**Dependence of the volume per atom of Si3Ge5 (P3m1) on pressure**

Calculations with PBE, performed in VASP, were used to establish at which pressure the volume per atom of Si3Ge5 (P3m1) came to 22.019 Å³ within a tolerance of 0.030 Å³. Runs were possible only at the following settings: 0, 0.5, 1, 1.5 and 2 GPa.

The initial setting was 0 GPa, for which 22.326 Å³ was obtained. The current value was too high, and because pressure lowers the volume per atom, the search turned to the side this implied. At 0.5 GPa the result was 22.170 Å³.

A linear estimate put the target at approximately 0.98 GPa. The closest setting that could be used was 1 GPa, where the result was 22.022 Å³. As this was within the tolerance, the search stopped at that point.